Identifying crystals that contain arsenic with a target maximum zone-centre phonon frequency without LO shift

Among 15 crystals that contain arsenic, we seek one with a maximum zone-centre phonon frequency without LO shift of 156 cm⁻¹ to within 10 cm⁻¹, calculating the maximum zone-centre phonon frequency without LO shift with PET-OMat-S in UPET for one candidate at a time. The candidates are listed below together with their bulk modulus, as obtained in earlier calculations.

\begin{tabular}{lrr}
\hline
candidate & structure & bulk modulus (GPa) \\
\hline
Al5As4P & R3m & 70.3 \\
In4SbAsP2 & Amm2 & 47.7 \\
AlGa4Sb2As3 & R3m & 51.8 \\
AlIn2BAs4 & P3m1 & 60.8 \\
Al6AsP5 & Pmm2 & 79.9 \\
Al3As3N8 & Pm & 122.4 \\
KNa2As & Heusler & 19.7 \\
Nb3AsP2 & Fdd2 & 176.0 \\
Ni2AsI & P-6m2 & 78.8 \\
LaZn2SnAs & P4/nmm & 61.4 \\
BeGeAsP & R3m & 71.9 \\
Ga2In2Sb3As & Pmm2 & 41.7 \\
Ga5As4P & R3m & 62.7 \\
Al2Ga2InAs5 & R3m & 59.4 \\
LiHgAs & half-Heusler & 45.8 \\
\hline
\end{tabular}

Among crystals that contain arsenic, previous calculations show that a higher bulk modulus generally accompanies a higher maximum zone-centre phonon frequency without LO shift. The selection is informed by this correlation.

1. We begin with Nb3AsP2, for which the maximum zone-centre phonon frequency without LO shift is 377 cm⁻¹.
2. As this exceeds the target, a crystal with a lower bulk modulus is chosen next: Al3As3N8, with 122.4 GPa, which gives 944 cm⁻¹.
3. Contrary to expectation, Al3As3N8 takes the result further from the target. The bulk modulus is thus not all that matters, and the search proceeds. Since the result lies above the target, the next candidate should have a lower bulk modulus. The choice is Ga2In2Sb3As (41.7 GPa), giving 210 cm⁻¹.
4. The result is above the target, so KNa2As, with a lower bulk modulus of 19.7 GPa, is calculated next and gives 153 cm⁻¹.

This crystal thus satisfies the target, and the search ends after four runs in total.